The task: find one of 10 crystals of four elements whose band gap is 2.8 eV, within 0.1 eV. We calculate candidates one by one with PBE0 in VASP 6.6.1. We take the structures as relaxed with r2SCAN. Each candidate comes with a known mean atomic mass, listed below.

| candidate | structure | mean atomic mass (u) |
|---|---|---|
| CdAg2SnS4 | Ama2 | 71.89 |
| Si2SnCO8 | C2 | 26.24 |
| K3ScCl4F2 | I4/mmm | 34.20 |
| ScInCu2O4 | P2/m | 43.86 |
| Hf2Pt2SeS7 | Cm | 87.54 |
| ScAl3Ga4N8 | Pm | 32.30 |
| Li2MgSnS4 | Pc | 35.64 |
| AlGaAsP | Cm | 50.65 |
| Sc2Al2GaN5 | C2/m | 28.36 |
| HfTi2VO8 | Cm | 37.76 |

Among crystals of four elements, a higher mean atomic mass mostly goes with a smaller band gap, as earlier results show. This guides our next pick.

First we calculate Sc2Al2GaN5. We get 3.2 eV.

We need a lower value, so we move to a higher mean atomic mass. K3ScCl4F2 has 34.20 u and gives 6.3 eV.

The rule of thumb fails for K3ScCl4F2. Its value moves the wrong way. The mean atomic mass explains only part of the trend. The search continues. We need a lower value, so we move to a higher mean atomic mass. CdAg2SnS4 has 71.89 u and gives 1.8 eV.

This is too low. So we pick a crystal with a lower mean atomic mass: AlGaAsP, with 50.65 u. It gives 2.7 eV.

This is within the tolerance of the target, and the search stops after four runs.